## The density of Pt8Si7Ge (Pm) as a function of the share of Pt replaced by Pd

To find the share of Pt replaced by Pd for which the density of Pt8Si7Ge (Pm) equals 9.74 g/cm³ within 0.20 g/cm³, we run a series of PBEsol calculations in VASP 6.6.1. Runs can be carried out at 0, 12.5, 62.5, 75 and 100 % but not in between or beyond these settings.

The search begins at 75 %, with a result of 9.11 g/cm³. The value is below the target. One run alone cannot tell us the direction, so we try 62.5 % next and obtain 9.69 g/cm³. Since this lies within the tolerance, no further runs are needed.